Calculations with PBEsol in VASP are used to find the biaxial strain in the (0001) plane at which the density of states near the Fermi level of MnCdSe2 (R-3m) is 0.177 states/eV per atom, within 0.006 states/eV per atom. Within the present scheme, calculations are possible exclusively at -2.4, -1.2, 0, +1.2 and +2.4 %.

The initial run is made at 0 % and yields 0.204 states/eV per atom.

As the result is too high and its dependence on the setting is not yet known, a second run follows at -2.4 %, which yields 0.280 states/eV per atom.

A straight line through the last two runs reaches the target at about +0.9 %. The nearest available setting, +1.2 %, gives 0.178 states/eV per atom.

This value meets the target of 0.177 states/eV per atom within the tolerance, and no further run is needed.